The aim is a mean nearest-neighbour distance of 2.1871 Å (tolerance 0.0020 Å) for Hf3Nb3C4 (P3m1), to be reached by varying the pressure. Calculations use MACE-MPA-0 in MACE. Calculations are available only at 0, 4, 8, 12 and 16 GPa.

The first run, at 0 GPa, gives 2.2100 Å. 8 GPa is chosen next because the value is too high and pressure usually brings the atoms closer together. This run gives 2.1902 Å.

The change was in the right direction but too small. Moving further, to 12 GPa, yields 2.1814 Å. No available setting meets the tolerance. The target 2.1871 Å falls between the results for 8 GPa and 12 GPa, of which 8 GPa comes closest at 2.1902 Å, and a straight line between them reaches the target near 9.4 GPa.